Band gap across crystals that contain indium: search for a target value

The task was to identify, among 11 crystals that contain indium, a crystal with a band gap of 1.8 eV ± 0.1 eV. I calculated candidates one by one using LDA in Quantum ESPRESSO. The crystal structures were relaxed beforehand with PBE. Known mean atomic mass of the candidates:

```
candidate      structure  mean atomic mass (u)
AlGa3In4N8            Pm                 50.47
ScInO3               R3c                 41.55
YScIn2N4             P-1                 52.44
In5As2P3             R3m                 81.69
InSb         zinc blende                118.29
YInN2             P4/nmm                 57.94
BaNaGaIn2P4        P-42m                 64.84
ScInSiGeO7            P1                 33.86
LaInPdO4            I4mm                 60.59
InBAsP              Pmm2                 57.88
ScInN2              R-3m                 46.95
```

For crystals that contain indium, earlier results show that a higher mean atomic mass mostly goes with a smaller band gap, and I choose the next candidate on that basis.

I began with AlGa3In4N8, whose band gap I calculated as 0.4 eV.

To bring the value up, I picked ScInSiGeO7, with a lower mean atomic mass (33.86 u), and got 3.0 eV.

By a linear estimate from the last two results, the target corresponds to a mean atomic mass near 41.53 u. The closest candidate left is ScInO3, at 41.55 u. It gave 2.6 eV.

To bring the value down, I picked ScInN2, with a higher mean atomic mass (46.95 u), and got 1.8 eV.

That matches the target of 1.8 eV within the tolerance, so this is the crystal I was after.